We have 13 crystals that contain hafnium, and we want to find one with a volume per atom of 12.1 Å³, within 0.4 Å³. The volume per atom is calculated with r2SCAN+SOC in the unnamed plane-wave code, one candidate at a time. The following table gives the mean atomic mass of each candidate. These values are known before the search begins.

```
candidate,structure,mean atomic mass (u)
HfTiO4,I4_1/a,48
HfTiO4,P-4m2,48
HfSnO4,P-4m2,60
HfTa3C4,Pmmm,96
HfGeO4,I4_1/a,53
HfZn3Al3,R-3m,65
HfSn2,P6_222,139
Hf3Al3C5,P6_3/mmc,61
HfTaMo4,Cmmm,124
Hf2Ag,I4/mmm,155
Hf3TiO8,I-42m,59
HfTaC2,R-3m,96
HfNb5N6,P-6m2,61
```

Earlier results for crystals that contain hafnium show that those with a higher mean atomic mass mostly have a larger volume per atom as well. We can use this to guide our choice among the candidates.

To begin, we calculate HfTiO4 (P-4m2) and obtain a volume per atom of 10.5 Å³. Since the value is too low, a crystal with a higher mean atomic mass is chosen next. This is Hf3Al3C5, with 61 u, and it gives 11.9 Å³. This falls within the tolerance, so the search is complete after two runs, and this crystal is our answer.